The volume per atom of ScAl2InN4 (I-4) depends on the strain along [001] under uniaxial stress. Using r2SCAN in the unnamed plane-wave code, we search for the setting that brings it to 12.426 Å³, within 0.007 Å³. Only the settings -2.4, -1.2, 0, +1.2 and +2.4 % can be used in the calculations.

The run at 0 % serves as a starting point and gives 12.497 Å³. Because the current value is too high and stretching a crystal usually gives it more volume, the setting is moved accordingly. The run at −1.2 % gives 12.461 Å³. According to a straight line through the last two points, the target lies at roughly −2.4 %. At −2.4 %, the nearest available setting, the value is 12.426 Å³. This agrees with the target of 12.426 Å³ within the tolerance, which concludes the search after three runs.